The task is to pick out, from 11 crystals of space group P3m1 that contain palladium, one with a maximum zone-centre phonon frequency without LO shift of 304.9 cm⁻¹ within 7.0 cm⁻¹. The candidates are calculated singly with SevenNet-l3i5 in SevenNet. Earlier calculations already give the volume per atom of each candidate, listed below.

| candidate | volume per atom (Å³) |
|---|---|
| Co3Ni2Pd5 | 13.40 |
| In2AgAu6Pd | 20.79 |
| GaAuPdSn | 20.36 |
| Pd7Si2Ge2 | 15.99 |
| AuPdSnSb | 22.41 |
| Fe3Co10Pd | 10.79 |
| Al3Ni2Cu3Pd4 | 13.39 |
| In2PdSn | 24.13 |
| InAu2Pd | 18.66 |
| In3Ni2Cu3Pd4 | 15.15 |
| InAuPdSn | 22.08 |

For crystals of space group P3m1 that contain palladium, past results suggest that a lower maximum zone-centre phonon frequency without LO shift usually comes with a larger volume per atom. We pick candidates with that in mind. Starting with Fe3Co10Pd, we get a maximum zone-centre phonon frequency without LO shift of 416.4 cm⁻¹. To bring the value down to the target, we chose a crystal with a larger volume per atom, namely In3Ni2Cu3Pd4 at 15.15 Å³. The result is 206.9 cm⁻¹. Going by a linear estimate from the last two results, the target lies at a volume per atom of about 13.11 Å³. The best match left is Al3Ni2Cu3Pd4 at 13.39 Å³, giving 304.5 cm⁻¹. That matches the target of 304.9 cm⁻¹, so this crystal is our answer and the search is done.